### Films with (001) faces: selection of a crystal with a given ionisation energy

For 13 films with (001) faces, the task is to find one whose ionisation energy equals 4.23 eV within 0.20 eV, by calculating the ionisation energy of single candidates in GPAW with PBE0@PBE. These calculations start from structures relaxed with a different method, PBEsol.

The table below lists the band gap of the candidates, as determined in earlier calculations.

```
candidate	crystal structure	film	band gap (eV)
Mg3Zn2O5(001)	Immm	15.0 Å	3.8
GeO2(001)	P4_12_12	7.2 Å	4.8
SiGeO4(001)	P2_1	7.0 Å	5.7
CsReN2F2(001)	C2/c	12.2 Å	3.2
RbCl(001)	rock salt	16.3 Å	6.8
Al4GeO8(001)	C2/m	15.1 Å	4.6
MgGeO3(001)	C2/c	10.2 Å	5.2
YN(001)	–	15 Å, Y at the surface	1.9
SnO2(001)	rutile	6.4 Å	3.2
TaAlO4(001)	C2/m	12.3 Å	6.5
SnF2(001)	P4_12_12	6.1 Å	4.7
ZrHfO4(001)	P2_1	15.6 Å	5.2
Ba2PbO4(001)	I4/mmm	19.9 Å	3.1
```

For films with (001) faces, earlier results indicate that the ionisation energy is mostly higher where the band gap is larger. The candidates are chosen on this basis.

1. A first calculation for TaAlO4(001) gave an ionisation energy of 8.52 eV.
2. Since the value was above the target, Ba2PbO4(001) was tried next, with a smaller band gap of 3.1 eV. The result was 5.47 eV.
3. To bring the value down, the search moved to a smaller band gap: YN(001), with 1.9 eV, gave 4.30 eV.

The target of 4.23 eV is thereby met within the tolerance, and this crystal is identified as the one sought.